This search covers 8 crystals that contain rhodium. The target is a maximum atomic spin moment of 1.8 μB, within 0.1 μB, and each candidate gets its own WC run in SIESTA. Before the calculations, the structures were relaxed with PBEsol. Earlier calculations give the density of states near the Fermi level of each candidate. They are listed below.

```
candidate  structure  DOS within 0.2 eV of the Fermi level (states/eV per atom)
MnRh2Ge      Heusler                                                      0.499
Co2RhW        P4/mmm                                                      0.761
Co3Rh          P-6m2                                                      1.063
FeRhGe         P-62m                                                      0.692
TiMnRh2      Heusler                                                      0.316
MnRhGe         P-62m                                                      0.485
CoRh       NiAs type                                                      1.457
LuMnRh2      Heusler                                                      0.465
```

We use a trend from earlier results for crystals that contain rhodium: where the density of states near the Fermi level is higher, the maximum atomic spin moment is mostly smaller.

The search begins with FeRhGe. The result is 2.8 μB. Above target. Co3Rh has a higher density of states near the Fermi level, 1.063 states/eV per atom, and gives 1.7 μB. That is the crystal we were after. The search ends.